### Screening of films that contain silver by work function

Among 13 films that contain silver, the one with a work function of 5.6 eV, within 0.1 eV, was sought. The work function was calculated for one candidate at a time with PBEsol in the unnamed plane-wave code. The mean nearest-neighbour distance of each candidate, as known from earlier calculations, is listed in the following table.

<table>
<tr><th>candidate</th><th>crystal structure</th><th>film</th><th>mean nearest-neighbour distance (Å)</th></tr>
<tr><td>In2Ag(100)</td><td>I4/mcm</td><td>13.6 Å</td><td>2.87</td></tr>
<tr><td>AgAu2Pt3(010)</td><td>Amm2</td><td>6.9 Å</td><td>2.65</td></tr>
<tr><td>Ag2Mo3(100)</td><td>C2/m</td><td>13.6 Å</td><td>2.52</td></tr>
<tr><td>Ag2O3(110)</td><td>Fdd2</td><td>4.0 Å</td><td>1.98</td></tr>
<tr><td>AlAgO2(10-10)</td><td>R-3m</td><td>4.2 Å</td><td>1.91</td></tr>
<tr><td>CoCu2Ag(11-20)</td><td>P-6m2</td><td>5.2 Å</td><td>2.42</td></tr>
<tr><td>Al3Ag(11-20)</td><td>P-6m2</td><td>4.3 Å</td><td>2.65</td></tr>
<tr><td>AgAu(101)</td><td>P4/mmm</td><td>11.7 Å</td><td>2.85</td></tr>
<tr><td>BaMgAgGe2(100)</td><td>I-4m2</td><td>6.8 Å</td><td>2.74</td></tr>
<tr><td>Th2Ag(101)</td><td>I4/mcm</td><td>9.1 Å</td><td>3.04</td></tr>
<tr><td>Ni3Ag2Sn2(010)</td><td>Cm</td><td>10.0 Å</td><td>2.49</td></tr>
<tr><td>CuAg2Sn(010)</td><td>Pm</td><td>20.6 Å</td><td>2.74</td></tr>
<tr><td>CoAgSn2(100)</td><td>Pmn2_1</td><td>7.8 Å</td><td>2.56</td></tr>
</table>

In the search, use was made of the tendency, seen in earlier results for films that contain silver, of a larger mean nearest-neighbour distance to go mostly with a smaller work function.

A value of 3.6 eV was obtained for the first candidate, BaMgAgGe2(100). Too low a result led to the choice of a crystal with a smaller mean nearest-neighbour distance, namely AlAgO2(10-10) (1.91 Å), which yielded 5.6 eV. The search was accordingly concluded, this crystal being the one that was looked for.